Which of the films that contain aluminium has the electron affinity we want

The task is to find, among 15 films that contain aluminium, one with an electron affinity of 2.4 eV, give or take 0.1 eV. Candidates are calculated one by one with HSEsol in VASP 6.6.1. The structures used here come from an earlier relaxation with PBE, a different method from the one used for the values.

Earlier calculations already give the band gap of each candidate, as the table below shows.

```
candidate,crystal structure,film,band gap (eV)
YAl2N3(10-10),P-3m1,13.4 Å,1.15
AlIn2As2P(11-20),P3m1,8.4 Å,1.86
AlGaPN(11-20),R3m,7.1 Å,1.76
Al2S3(10-11),R-3c,5.0 Å,2.96
Al3As2P(11-20),P3m1,10.0 Å,1.48
LaAlCu2O4(11-20),–,"8 Å, Al at the surface",3.50
AlAs(110),zinc blende,10.1 Å,1.40
Al2O3(100),C2/m,5.8 Å,5.88
AlP(110),zinc blende,3.9 Å,3.04
Al2InP3(11-20),P3m1,4.0 Å,2.85
AlIn2AsP2(11-20),P3m1,6.2 Å,1.26
MgAlGaO4(11-20),R3m,6.3 Å,4.05
AlGaSbAs(11-20),P3m1,4.2 Å,2.27
AlIn2As3(11-20),P3m1,6.4 Å,1.05
Al2InAs3(010),Imm2,6.2 Å,0.75
```

The choice is guided by what earlier results show for films that contain aluminium: those with a larger band gap mostly have a smaller electron affinity. Beginning with AlIn2As2P(11-20), we obtain an electron affinity of 3.8 eV. Too high, so we turn to a larger band gap, choosing LaAlCu2O4(11-20) (3.50 eV), which gives 2.9 eV. A linear estimate from the two latest results places the target at about 4.41 eV in band gap. MgAlGaO4(11-20), at 4.05 eV, is the closest remaining candidate, giving 3.3 eV. Here the rule of thumb fails: the value for MgAlGaO4(11-20) moves away from the target, so the band gap cannot be all that matters. The search carries on. To bring the value down, the next choice has a larger band gap: Al2O3(100), at 5.88 eV, giving 2.4 eV. This crystal is the one the search set out to find.